### Volume per atom of TaWSe2S2 (P3m1) as a function of biaxial strain in the (0001) plane

For TaWSe2S2 (P3m1), the biaxial strain in the (0001) plane is sought that gives a volume per atom of 19.66 Å³ to within 0.06 Å³. Each setting is evaluated with PBE+D3(BJ) in VASP. Runs can be carried out at -1.2, 0, +1.2 and +2.4 %, and at no other settings.

The first run, at 0 %, gives 19.30 Å³. It is known that stretching a crystal usually gives it more volume. With the current value too low, the search therefore continues at +2.4 %, where the result is 20.11 Å³.

A straight line through the last two runs reaches the target at about +1.1 %. The nearest available setting is +1.2 %, which gives 19.70 Å³. The result is close enough to the target value of 19.66 Å³, so the search ends after three runs.